Our task is to locate the share of In replaced by Al that brings the formation energy of In6As5P (Pm) to -0.40 eV/atom, within 0.01 eV/atom, by means of PBEsol calculations in VASP. The admissible settings for a run are 0, 16.7, 66.7, 83.3 and 100 %. No other values can be treated.

The first run, at 16.7 %, gives -0.23 eV/atom.

The result lies above the target. To learn in which direction to move, we make a second run at 83.3 % and obtain -0.40 eV/atom.

This agrees with the target within the tolerance, and the search concludes.